Among 11 films that contain fluorine, I searched for one whose ionisation energy is 7.706 eV to within 0.200 eV. Each candidate was calculated separately with PBEsol in Quantum ESPRESSO 7.5. I took the structures from an earlier relaxation at the PBE level. From earlier calculations I already have the band gap for every candidate, as shown in the following table.

```
candidate        crystal structure                    film  band gap (eV)
KF(001)                  rock salt                  16.3 Å           5.29
BaCdSbF(100)                P4/nmm                   9.3 Å           0.81
SrF2(111)                 fluorite                   6.8 Å           6.25
MgF2(001)                   rutile                  10.8 Å           6.04
LiAgF2(110)                  I-42d                   9.2 Å           1.78
HfNF(100)                   Pmn2_1                   6.6 Å           2.16
Sr4HN2F(11-20)                   –   8 Å, H at the surface           0.98
BaSrF4(11-20)                 R-3m                   6.4 Å           5.26
Sr4N2ClF(11-20)                  –  8 Å, Cl at the surface           0.77
LaOF(110)             half-Heusler                  10.2 Å           3.72
RbAlF4(100)                 P4/mbm                  10.4 Å           5.95
```

To choose among the candidates, I rely on earlier results for films that contain fluorine, which show that those with a larger band gap mostly have a higher ionisation energy. I began with HfNF(100), whose ionisation energy I calculated as 4.934 eV. The result is below the target. Next came KF(001), with a larger band gap of 5.29 eV, which gave 6.030 eV. Since the value falls short of the target, I took SrF2(111), whose band gap is larger at 6.25 eV. The result was 7.681 eV. With this result inside the tolerance, I have found the crystal, after three runs.